The task is to find, among 11 crystals of space group R-3m, a crystal whose minimum direct gap is 1.869 eV within 0.100 eV. I run AM05 in VASP for one candidate after another. Before starting, I list the volume per atom of the candidates, which earlier calculations have already provided.

| candidate | volume per atom (Å³) |
|---|---|
| Y3InN4 | 13.837 |
| ZrSn3S8 | 23.511 |
| Sc2AlIn2N5 | 11.159 |
| Pb7Se3S4 | 26.958 |
| Y3GaN4 | 13.040 |
| SnPbTe2 | 32.500 |
| CaGeN2 | 17.637 |
| Sc4GaN5 | 10.823 |
| SiC4 | 7.513 |
| KLaO2 | 18.434 |
| Y2In3N5 | 13.217 |

For crystals of space group R-3m, a larger volume per atom has mostly gone with a smaller minimum direct gap in earlier results, and this guides my choice.

Starting with ZrSn3S8, I find 0.730 eV.

Since the value is too low, I move to Y2In3N5, whose volume per atom is smaller at 13.217 Å³. The result is 1.350 eV.

I need a higher value, so I go to a crystal with a smaller volume per atom. For Sc2AlIn2N5, with 11.159 Å³, I get 1.896 eV.

That fits 1.869 eV within the tolerance, and the search ends after three runs.